I wanted to find the biaxial strain in the (100) plane at which WP2 (C2/m) has a strain normal to the plane of -0.91 %, give or take 0.10 %, and used PET-OMat-S in UPET to get there. I can only run the calculations at -2, -1, +1 and +2 %, so the answer has to come from one of those settings.

My first run was at -1 %, which gives 0.65 %. The result so far is too high, and a crystal that is stretched in a plane usually gets thinner across it. That points to +1 %, and the run there gave -0.62 %.

The last step helped but wasn't enough, so I went further to +2 %, which comes out at -1.16 %. The target of -0.91 % lies between the results for +1 % and +2 %, which are neighbouring settings, but neither result is within the tolerance. The closer one is +2 %, with -1.16 %. A straight line between the two results reaches the target at about +1.5 %.